This section searches 8 crystals of two elements for a minimum direct gap of 3.072 eV within 0.100 eV, calculating one candidate after another with MVS in VASP 6.6.1. The atomic positions and cell shapes come from an earlier relaxation with HSE06+D3.

The following table gives the known mean atomic mass of all candidates.

| candidate | structure | mean atomic mass (u) |
|---|---|---|
| SiS2 | P2_1/c | 30.74 |
| GeS2 | P2_1/c | 45.58 |
| WS2 | P6_3/mmc | 82.65 |
| GaSe | P-6m2 | 74.35 |
| MoSe2 | P6_3/mmc | 84.63 |
| CO2 | rutile | 14.67 |
| SnS2 | P2_1/c | 60.94 |
| NbS3 | P-1 | 47.27 |

For crystals of two elements, earlier results indicate that the minimum direct gap is mostly smaller where the mean atomic mass is higher. The search uses this as a guide.

The first run, on MoSe2, yields 1.624 eV. Too low. Next: GaSe, with a lower mean atomic mass (74.35 u). Result: 2.449 eV. A linear estimate gives about 66.59 u for the mean atomic mass required. Among the candidates not yet calculated, SnS2 is closest at 60.94 u. Its result is 3.072 eV. The tolerance is met, and this crystal is the one looked for. The search took three runs.